The question is which share of Nb replaced by Hf gives NbMoN2 (P-6m2) a lattice parameter a of 2.9385 Å, to within 0.0010 Å, and it is answered by PET-OMat-S calculations in UPET 0.3.1. Calculations are available only at 0, 33.3, 66.7 and 100 %, so the answer has to be chosen from among these settings.

We begin at 33.3 % and obtain 2.9332 Å. This is too low, and with a single run it is not clear which way to go, so a second run is made at 66.7 %. It gives 2.9392 Å. This is within the tolerance, so the search ends here after two runs.